Adjustment of the change in volume per atom of AlB3N4 (Pmm2) by variation of pressure

The target is a change in volume per atom of -5.49 % ± 0.30 % for AlB3N4 (Pmm2). The pressure is varied, and each setting is evaluated with PBE+D3(BJ) in VASP. Calculations are available only at 1, 2, 3 and 4 GPa.

The first run, at 1 GPa, gave -3.10 %. A value that was too high was obtained with the first run, which used an extreme setting. Settings on one side only are left to be tried. 3 GPa was run next and yielded -7.37 %.

A straight line through the last two runs reaches the target at about 2.1 GPa. The nearest available setting, 2 GPa, gave -5.46 %. The required value of -5.49 % is reproduced within the tolerance. No further settings were tried.